**Which strain along [0001] under uniaxial stress gives Ti3V2Ge3 (P6_3/mcm) the wanted uniaxial stress**

I want to know at which strain along [0001] under uniaxial stress the uniaxial stress of Ti3V2Ge3 (P6_3/mcm) reaches −2.8 GPa, within 0.5 GPa. I answer this with MACE-MPA-0 calculations in MACE. The available runs cover -1.6, -0.8, +0.8 and +1.6 % and nothing in between.

The run at +0.8 % comes out at 2.4 GPa.

At this point the value was too high, and it is known that more stretching needs more tensile stress. Following that, I tried −1.6 %, which gave −5.1 GPa.

The linear estimate from the last two points is −0.86 %. I take −0.8 % as the nearest available setting. It gives −2.6 GPa.

This lies close enough to the target of −2.8 GPa, and I stopped after three runs.